We want the share of V replaced by Hf that brings the density of VSiGe (F222) to 7.0 g/cm³, with a tolerance of 0.2 g/cm³. To find it, we run calculations with PBEsol in GPAW 26.7.0 at several settings. Only the settings 0, 25, 50, 75 and 100 % are open to us, so we work with these.

At 75 %, the first calculation gives 8.7 g/cm³. That is too high. From one run we cannot tell which way to go, so we try 50 % next. It gives 7.9 g/cm³. The last two runs define a straight line that meets the target at around 22 %. At 25 %, the closest setting, we get 7.1 g/cm³. That is within the tolerance of the target, so no further runs are needed.

All of the runs so far are collected in the following table, listed in the order they were made.

\begin{tabular}{lr}
\hline
share replaced (\%) & density (g/cm³) \\
\hline
75 & 8.7 \\
50 & 7.9 \\
25 & 7.1 \\
\hline
\end{tabular}